To see where the volume per atom of WS2 (P6_3/mmc) comes to 17.57 Å³ within 0.03 Å³, I varied the strain along [1-100] under uniaxial stress and calculated each case with GFN1-xTB in tblite 0.8.0. Runs are possible only at 0, +1.5, +3 and +4.5 %.

I started at 0 % and got 17.08 Å³. The last result was too low, and since stretching a crystal usually gives it more volume, +1.5 % was the sensible next setting. That run gave 17.25 Å³. A linear estimate from the two latest runs gives about +4.3 %. The nearest available setting is +4.5 %, and there the result was 17.58 Å³. Close enough to the target, so I stopped here.